### The thickness of a film with (11-20) faces required for a prescribed ionisation energy in GaAlSb2 (R3m)

I ask at which thickness of a film with (11-20) faces the ionisation energy of GaAlSb2 (R3m) reaches 4.698 eV, within 0.005 eV, and answer this with PBE calculations in the unnamed plane-wave code. Only the settings 6.6, 8.8, 11 and 13.2 Å could be computed, so the answer has to be chosen from among them.

A first calculation at 11 Å results in 4.664 eV. The value lies below the target. With only one point I cannot tell the direction, so I try 13.2 Å next and obtain 4.648 eV. The last step went in the wrong direction, so I turn to 6.6 Å, on the other side. This gives 4.748 eV. With the target bracketed by 6.6 Å and 11 Å, I try 8.8 Å, which lies between the two, and find 4.697 eV. The result agrees with 4.698 eV within the tolerance, which concluded the search. In total I made four runs.

The table below lists all runs described above, in the order in which I performed them.

| thickness (Å) | ionisation energy (eV) |
|---|---|
| 11 | 4.664 |
| 13.2 | 4.648 |
| 6.6 | 4.748 |
| 8.8 | 4.697 |